### Screening of crystals that contain tellurium for a given density

The question is which of 12 crystals that contain tellurium has a density of 5.65 g/cm³, within 0.10 g/cm³. The density is calculated for one candidate at a time with PBE in VASP.

The mean atomic mass is already known for each candidate and is listed in the following table.

```
candidate,structure,mean atomic mass (u)
GaTeCl3,cubic perovskite,60.73
MgBe2Te3,P4mm,70.85
Bi2Te3,P-3m1,160.15
GeSn3Te4,P4/mmm,117.39
Be4TeSe3,Pm-3m,50.07
SiBi2Te5,R-3m,135.51
MgZn2TeS2,P-4m2,57.80
PtTe,R-3m,161.34
InSbTe3,P6/mmm,123.88
ScGa3Te,P6/mmm,76.34
In2TeO2,P-3m1,77.85
ZrSnTe3,cubic perovskite,118.55
```

Among crystals that contain tellurium, earlier results indicate that a higher mean atomic mass mostly goes with a higher density. The search uses this as a guide.

The first crystal taken up is GaTeCl3, and its density is found to be 2.99 g/cm³.

Since the value falls short of the target, the next candidate should have a higher mean atomic mass. The calculation for ZrSnTe3, whose mean atomic mass is 118.55 u, gives 5.60 g/cm³.

With this result inside the tolerance, the search identifies this crystal as the one sought.